To find a crystal among 11 crystals that contain iron whose bulk modulus is 152 GPa, within 6 GPa, we run r2SCAN calculations in the unnamed plane-wave code for one candidate at a time.

Earlier calculations give the volume per atom for every candidate, as listed in the following table.

\begin{tabular}{lr}
\hline
candidate & volume per atom (Å³) \\
\hline
FeCu3S4 (P-43m) & 18.90 \\
FeCoRuGe (F-43m) & 12.52 \\
FeCoRuGe (R-3m) & 12.49 \\
Fe6Ge2B (P-62m) & 11.38 \\
FeAs2 (Pnnm) & 15.00 \\
Sr2FeRuO6 (Fm-3m) & 12.14 \\
Sc2FeGe2Sn4 (I4/mmm) & 21.23 \\
FeCo2Pb (Heusler) & 14.02 \\
V2AlFe3 (P4/mmm) & 11.63 \\
AlFeCo2 (Heusler) & 11.32 \\
GaFeCo2 (Heusler) & 11.40 \\
\hline
\end{tabular}

Since earlier results for crystals that contain iron show that a larger volume per atom mostly goes with a lower bulk modulus, this trend serves as a guide in the search.

1. For AlFeCo2, the first candidate, the result is 203 GPa.
2. Being above the target, this points to a larger volume per atom, so we try FeCo2Pb at 14.02 Å³. It yields 160 GPa.
3. The last two results, taken along a straight line, point to a volume per atom of about 14.52 Å³. Among those left, FeAs2 with 15.00 Å³ is nearest, and it gives 150 GPa.

The result agrees with 152 GPa within the tolerance, so this is the crystal that was sought.